**Finding the strain along [11-20] under uniaxial stress at which Sr3P2O8 (R-3m) reaches a chosen minimum direct gap**

Using GPAW 26.7.0 with LDA, several runs were made to find the strain along [11-20] under uniaxial stress at which Sr3P2O8 (R-3m) has a minimum direct gap of 5.666 eV, allowing a difference of 0.005 eV. The crystal structures used here had been relaxed beforehand with a different method, r2SCAN. Calculations can only be carried out at the following settings: -1, 0, +1 and +2 %.

Starting at 0 %, the calculated value is 5.639 eV.

Because the result is too low and the direction is not yet known, a second run is made at +2 %. This gives 5.574 eV.

A linear estimate from the last two runs gives about −0.8 %. The next run is therefore made at −1 %, the nearest available setting, and gives 5.665 eV.

The result is within the tolerance, so the search is complete after three runs.